Calculations with PET-MAD-S 1.6 in UPET are used to find which of 10 crystals of space group P4/mbm reaches a maximum zone-centre phonon frequency without LO shift of 391.71 cm⁻¹, within 10.00 cm⁻¹. We go through the candidates one by one.

Each candidate comes with a known mean atomic mass, as listed here.

| candidate | mean atomic mass (u) |
|---|---|
| KAsTe2 | 92.30 |
| CsAsTe2 | 115.76 |
| KCaI3 | 91.98 |
| La2CdPd2 | 120.61 |
| NaAsTe2 | 88.28 |
| Na3SiH7 | 9.46 |
| TiTa2Si2 | 93.19 |
| LiSc2Ga2 | 47.26 |
| V2Al5 | 33.83 |
| RbAsTe2 | 103.90 |

Among crystals of space group P4/mbm, a higher mean atomic mass has mostly gone with a lower maximum zone-centre phonon frequency without LO shift in earlier results. This helps us decide which candidate to try.

The search opens with Na3SiH7, whose maximum zone-centre phonon frequency without LO shift turns out to be 1909.96 cm⁻¹. We are above the target, so the next crystal should have a higher mean atomic mass. CsAsTe2 fits, with 115.76 u, and gives 191.29 cm⁻¹. Following the straight line through the last two results leads to a mean atomic mass near 103.36 u. The best match left is RbAsTe2, at 103.90 u. Its value is 181.07 cm⁻¹. The rule of thumb fails for RbAsTe2. Its result lies further from the target, so the mean atomic mass does not tell the whole story. We go on. We are below the target, so the next crystal should have a lower mean atomic mass. NaAsTe2 fits, with 88.28 u, and gives 162.02 cm⁻¹. With NaAsTe2 we moved away from the target, not toward it. The mean atomic mass is a guide, not a rule, so the search continues. We are below the target, so the next crystal should have a lower mean atomic mass. LiSc2Ga2 fits, with 47.26 u, and gives 389.83 cm⁻¹. We are now within the tolerance, so this is the crystal the search was meant to find.